PBE calculations in VASP 6.6.1 are used to find the thickness of a film with (001) faces at which the density of states near the Fermi level of ZrGe (rock salt) equals 0.415 states/eV per atom to within 0.010 states/eV per atom. The structures were not relaxed with the method used for these calculations. They come from an earlier relaxation with PBEsol. Runs are available at 5.4, 10.8, 16.2 and 21.6 Å and at no other settings.

The search opens with a run at 10.8 Å, which gives 0.228 states/eV per atom. That is below the target. To learn which way to go we need a second point, and at 21.6 Å the result is 0.204 states/eV per atom. Since the last step took us away from the target, the next setting is 5.4 Å, on the other side. It gives 0.416 states/eV per atom. This is within the tolerance, so the search is complete.